**Tuning the pressure to reach a chosen band gap in BP (wurtzite)**

The goal is a band gap of 1.520 eV for BP (wurtzite), within 0.010 eV. We look for the pressure that gives it. The runs use HSE06@PBE in GPAW 26.7.0. One point on the geometry. The structures come from an earlier relaxation with LDA. The catch is that runs exist for 0, 2.5, 5, 7.5 and 10 GPa and for nothing in between.

The first run is at 0 GPa. It gives 1.587 eV.

With the extreme setting yielding an excessive value in the first run, the remaining candidates all lie on a single side. The subsequent calculation at 2.5 GPa returns 1.518 eV. This is close enough. The run at 2.5 GPa gives 1.518 eV. The search needed two runs.